Finding a wanted volume per atom among crystals of space group I4/mmm

We search 12 crystals of space group I4/mmm for one with a volume per atom of 12.8 Å³, within 0.4 Å³. Each candidate is calculated in turn with PET-OMat-S in UPET.

For guidance, the table below gives the known mean atomic mass of each candidate.

| candidate | mean atomic mass (u) |
|---|---|
| Co2Ni3Si10 | 38.3 |
| BaZn2P2 | 66.0 |
| Ba2ZrTe4 | 125.2 |
| SrNi2As2 | 71.0 |
| AlGa2 | 55.5 |
| Ba3In2O6 | 67.1 |
| YNi2P2C | 46.7 |
| ZrMo2CN2 | 53.9 |
| SrAl2Ga2 | 56.2 |
| NaGa4 | 60.4 |
| Y2Sc3N5 | 38.3 |
| Al4Ag | 43.2 |

Earlier work on crystals of space group I4/mmm shows that their volumes per atom mostly grow with their mean atomic masses, so the mean atomic mass of a candidate is a fair guide to its volume per atom.

1. The first candidate is SrNi2As2, and its volume per atom comes out as 17.9 Å³.
2. We need a lower value, so we choose AlGa2 with its lower mean atomic mass of 55.5 u. It gives 18.2 Å³.
3. The result for AlGa2 moved away from the target, against the rule of thumb. So the mean atomic mass is not all that counts. We continue the search. We need a lower value, so we choose Co2Ni3Si10 with its lower mean atomic mass of 38.3 u. It gives 13.0 Å³.

This is the crystal we were after, which ends the search after three runs.